Target: a density of 6.5 g/cm³ within 0.2 g/cm³, among 17 crystals of space group R3c that contain oxygen. Each candidate is calculated in turn with MACE-MPA-0 in MACE 0.3.16. The table gives the mean atomic mass, already known, for every candidate.

| candidate | mean atomic mass (u) |
|---|---|
| ZnSnO3 | 46 |
| MgTiO3 | 24 |
| GaFeO3 | 35 |
| CdTiO3 | 42 |
| InBiO3 | 74 |
| MgSiO3 | 20 |
| ZnGeO3 | 37 |
| AlGaO3 | 29 |
| CuSnO3 | 46 |
| TiGaO3 | 33 |
| AlBiO3 | 57 |
| CrAlO3 | 25 |
| HfCoO3 | 57 |
| GaBiO3 | 65 |
| LuYO3 | 62 |
| NaTaO3 | 50 |
| ScFeO3 | 30 |

In earlier results for crystals of space group R3c that contain oxygen, the density is mostly higher where the mean atomic mass is higher. Candidates are chosen accordingly. First candidate: CdTiO3, giving 5.9 g/cm³. The result is too low, so NaTaO3 follows, with a higher mean atomic mass of 50 u. It yields 6.8 g/cm³. To bring the value down, ZnSnO3 with a lower mean atomic mass (46 u) is calculated next: 6.6 g/cm³. This crystal meets the target 6.5 g/cm³ within the tolerance and ends the search after three runs.